Sought is the one among 14 crystals that contain aluminium whose density equals 3.5 g/cm³ within 0.1 g/cm³. Each candidate is calculated in turn with HSE06+D3 using VASP. Below, each candidate appears with its known mean atomic mass.

```json
[
  {"candidate": "Al2Bi2Te3S3", "structure": "Pm", "mean atomic mass (u)": 95.09},
  {"candidate": "Al2SeS", "structure": "Cm", "mean atomic mass (u)": 41.25},
  {"candidate": "AlGa3Te10", "structure": "P1", "mean atomic mass (u)": 108.01},
  {"candidate": "Al2Cd2Se5", "structure": "P-3m1", "mean atomic mass (u)": 74.85},
  {"candidate": "AlSiPS", "structure": "P3m1", "mean atomic mass (u)": 29.53},
  {"candidate": "Ca2Al2Se5", "structure": "P-3m1", "mean atomic mass (u)": 58.78},
  {"candidate": "Al5In3Se8", "structure": "Cm", "mean atomic mass (u)": 69.45},
  {"candidate": "Al2TeSe", "structure": "P-6m2", "mean atomic mass (u)": 65.13},
  {"candidate": "MgAl2Se4", "structure": "R-3m", "mean atomic mass (u)": 56.31},
  {"candidate": "AlGePS", "structure": "P3m1", "mean atomic mass (u)": 40.66},
  {"candidate": "NbAlF8", "structure": "Amm2", "mean atomic mass (u)": 27.19},
  {"candidate": "Al2Se5", "structure": "C2/m", "mean atomic mass (u)": 64.12},
  {"candidate": "AlS", "structure": "P6_3/mmc", "mean atomic mass (u)": 29.52},
  {"candidate": "AlIn3Se4", "structure": "Cm", "mean atomic mass (u)": 85.92}
]
```

Among crystals that contain aluminium, a higher mean atomic mass has mostly gone with a higher density in earlier results, and the search uses this as a guide.

The search begins with AlSiPS, which gives 2.3 g/cm³.

This is too low, so a crystal with a higher mean atomic mass comes next: MgAl2Se4, whose mean atomic mass is 56.31 u. It gives 3.9 g/cm³.

Linear estimate from the last two results: a mean atomic mass of about 49.62 u. Nearest among those left is Al2SeS with 41.25 u. Its result is 2.7 g/cm³.

For a target of 3.5 g/cm³, the expected mean atomic mass range is 41.25 u to 56.31 u, given the results so far and the rule that steered the search. Among the candidates not yet tried, none lies in it. The closest computed value is 3.9 g/cm³, belonging to MgAl2Se4.